# A target band gap among crystals that contain antimony

There are 14 crystals that contain antimony to choose from. We want a band gap of 1.7 eV, with a tolerance of 0.1 eV. GPAW 26.7.0 computes one candidate at a time with HSE06@PBE. The structures used here come from a relaxation with PBEsol. Below, each candidate appears with its known mean atomic mass.

```
candidate	mean atomic mass (u)
Al3SbAsP (Cm)	51.4
AlGa2Sb3 (P3m1)	88.6
Na3Sb (Fm-3m)	47.7
KSbF6 (P4_2/mcm)	34.4
Al5GaSb6 (Cm)	77.9
BiSbS3 (C2)	85.4
KAg2SbTe4 (I-42m)	110.9
LaIn2SbO6 (P-3m1)	58.6
AlGa3Sb2As2 (Pm)	78.7
AlGa2Sb3 (Imm2)	88.6
Na2NbSbO6 (R-3)	35.7
Li4Zn4Sb3P (P-43m)	57.1
AlSbO4 (P3_221)	35.5
Al5GaSb6 (P31m)	77.9
```

Among crystals that contain antimony, a higher mean atomic mass mostly goes with a smaller band gap. Earlier results show this. We use it to pick the next candidate.

1. First candidate: AlSbO4, with a band gap of 4.5 eV.
2. This is too high. So a crystal with a higher mean atomic mass comes next. That is Al5GaSb6 (Cm), with a mean atomic mass of 77.9 u. It gives 1.4 eV.
3. Too low. The next candidate needs a lower mean atomic mass. We take LaIn2SbO6, at 58.6 u. The result is 1.7 eV.

LaIn2SbO6 meets the target with 1.7 eV. The search took three runs.